**Screening crystals with the half-Heusler structure for a target value of the lattice parameter a**

Among 9 crystals with the half-Heusler structure, one is sought whose lattice parameter a equals 6.4537 Å within 0.0300 Å. The candidates are calculated one after the other with r2SCAN in VASP.

For each candidate, the already known mean atomic mass is listed below.

| candidate | mean atomic mass (u) |
|---|---|
| NbRhGe | 89 |
| TiPtSi | 90 |
| LuPtBi | 193 |
| LuAlAu | 133 |
| TiPdSi | 61 |
| TiRhSb | 91 |
| NbFeBi | 119 |
| TiNiSi | 45 |
| ZnPtSi | 96 |

Among crystals with the half-Heusler structure, a higher mean atomic mass has in earlier results mostly gone with a larger lattice parameter a, and the search is guided accordingly.

For NbFeBi, the first candidate, the calculation gives 6.0463 Å. Since the value is too low, a candidate with a higher mean atomic mass is chosen, namely LuPtBi (193 u). The calculation gives 6.6278 Å. The result lies above the target. The next choice is therefore LuAlAu, whose mean atomic mass of 133 u is lower. Its result is 6.4746 Å. This lies within the tolerance, and the crystal is accordingly the one sought.